We want a crystal with an effective electron mass of 0.36 mₑ, to within 0.02 mₑ, from a list of 9 crystals of space group P3m1 that contain carbon. The calculations, with PBE in the unnamed plane-wave code, go one candidate at a time.

The starting point is the minimum direct gap of each candidate, which earlier calculations have already supplied:

| candidate | minimum direct gap (eV) |
|---|---|
| TiSi3C4 | 1.366 |
| Si4GeC5 | 2.851 |
| Zr2Si3C5 | 0.898 |
| Si4SnC5 | 2.216 |
| MgZrSeC | 1.183 |
| ZrZnSeC | 0.838 |
| Si5GeC6 | 3.111 |
| Hf2Si3C5 | 1.171 |
| ZrCdSeC | 1.133 |

In earlier results for crystals of space group P3m1 that contain carbon, the minimum direct gap and the effective electron mass have mostly moved in opposite directions, so that a larger minimum direct gap meant a smaller effective electron mass. The search follows this trend.

The first candidate is MgZrSeC, whose effective electron mass comes out at 0.99 mₑ. Too high, so we move to a larger minimum direct gap. The choice is Si4SnC5, whose minimum direct gap is 2.216 eV, and its result is 0.35 mₑ. This result is within the tolerance, and so this crystal is the answer to the search.